Suppose we need the volume per atom of PdP2 (C2/c) to be 17.344 Å³, to within 0.020 Å³. At which biaxial strain in the (001) plane does that happen? Calculations with PET-OMat-S in UPET can tell us. Before you choose, check which settings are available. The calculations exist only for 0, +0.5, +1 and +1.5 %.

Our first try is at 0 %, and it gives 17.140 Å³. So far the value is too low. Since stretching a crystal usually gives it more volume, the next setting should lie on the side this points to, so we try +1 %. It gives 17.305 Å³. The last step went the right way but not far enough, so we go further, to +1.5 %. This gives 17.386 Å³. At the end we have to accept that no setting fits. The target, 17.344 Å³, falls between the results for the neighbouring settings +1 % and +1.5 %, and neither is within the tolerance. Closest is +1 %, at 17.305 Å³. If we join the two results with a straight line, it crosses the target at about +1.24 %.